# Identifying a crystal with a specified effective hole mass among crystals that contain selenium

This section reports on a search among 15 crystals that contain selenium for one with an effective hole mass of 0.174 mₑ, with a tolerance of 0.010 mₑ. Each candidate is calculated in turn with GLLB-SC in GPAW. The structures used here were relaxed beforehand with PBEsol. The candidates and their minimum direct gaps, as known from earlier calculations, are summarised below.

```
candidate       structure  minimum direct gap (eV)
Pb2SeS               P3m1                      2.1
MgCdSeS               R3m                      3.2
Cd2SeS              P-4m2                      1.8
ZnPbSe2              P3m1                      2.1
Zn2Be2Te2SeS         P3m1                      2.2
Cd3HgSeS3              Pm                      1.3
MgCd2Te2Se           P3m1                      2.0
Mg3HgSeS3            P3m1                      2.6
Pb6Te3Se2S           P3m1                      1.6
Zn2Cd4SeS5           P3m1                      1.8
Cd2Sn2SeS3             Cm                      1.0
MgCdSeS              P3m1                      3.2
ZnSe          zinc blende                      2.4
MgScSe2I            I-4m2                      3.8
Pb3TeSeS             I4mm                      0.8
```

Among crystals that contain selenium, earlier results indicate that a larger minimum direct gap mostly goes with a larger effective hole mass. The selection of candidates is guided accordingly.

The search started from ZnSe, for which the calculated effective hole mass is 0.273 mₑ. Since the value exceeds the target, the next candidate was chosen with a smaller minimum direct gap. This is Pb2SeS, at 2.1 eV, and the result was 0.315 mₑ. The result for Pb2SeS did not follow the rule of thumb and moved away from the target. The minimum direct gap is therefore not the sole determinant, and the search continues. Because the result is too high, a candidate with a smaller minimum direct gap followed, namely Cd2SeS with 1.8 eV. The calculated value is 0.306 mₑ. The last result is too high, so a crystal with a smaller minimum direct gap was taken next: Cd3HgSeS3, with a minimum direct gap of 1.3 eV. It gave 0.295 mₑ. As the value is too high, the search moved to a smaller minimum direct gap, taking Cd2Sn2SeS3 (1.0 eV). The outcome was 0.444 mₑ. Contrary to the guiding tendency, Cd2Sn2SeS3 led away from the target, which suggests that factors other than minimum direct gap play a part. Further candidates are examined below. Because the result is too high, a candidate with a smaller minimum direct gap followed, namely Pb3TeSeS with 0.8 eV. The calculated value is 0.171 mₑ. This crystal is therefore the one sought, and the search is concluded after six runs.